**Target elastic constant C13 within crystals that contain strontium**

Calculations with MACE-MPA-0 in MACE 0.3.16, one candidate at a time, look for an elastic constant C13 of 65.31 GPa within 3.00 GPa among 10 crystals that contain strontium. From previous calculations, the candidates have the following mean nearest-neighbour distances:

| candidate | structure | mean nearest-neighbour distance (Å) |
|---|---|---|
| SrZrAg2Sn2 | R3m | 2.863 |
| SrHf2SnO6 | P4/mmm | 2.239 |
| SrInSn | P6_3/mmc | 3.082 |
| Sr2LaRuO6 | R-3 | 2.137 |
| Sr4TaNbAl2O12 | I4/mmm | 2.106 |
| SrSi2Ge2 | P-3m1 | 2.605 |
| Sr4LiMg | I422 | 3.607 |
| Sr2TiRuS6 | I4/m | 2.526 |
| Sr2MgNb2PbO9 | P-3m1 | 2.165 |
| Sr2ScNbO6 | P4/mmm | 2.161 |

Previous results for crystals that contain strontium mostly pair a larger mean nearest-neighbour distance with a lower elastic constant C13, and candidates are chosen accordingly. Candidate 1 is SrZrAg2Sn2, with an elastic constant C13 of 47.99 GPa. Since the target is undershot, the next candidate is SrSi2Ge2, whose mean nearest-neighbour distance is smaller at 2.605 Å, and it returns 30.32 GPa. Against the rule of thumb, the result for SrSi2Ge2 moved away from the target. Mean nearest-neighbour distance alone does not decide it. Search continues. Since the result falls short, the next pick has a smaller mean nearest-neighbour distance: Sr4TaNbAl2O12 at 2.106 Å, yielding 95.41 GPa. By a straight line through the last two results, the target lies near a mean nearest-neighbour distance of 2.337 Å. SrHf2SnO6, at 2.239 Å, comes nearest and gives 87.66 GPa. A straight line through the last two results gives a mean nearest-neighbour distance of about 2.623 Å. The nearest candidate left, Sr2TiRuS6 with 2.526 Å, gives 63.49 GPa. This crystal is the one looked for, and the search ends here.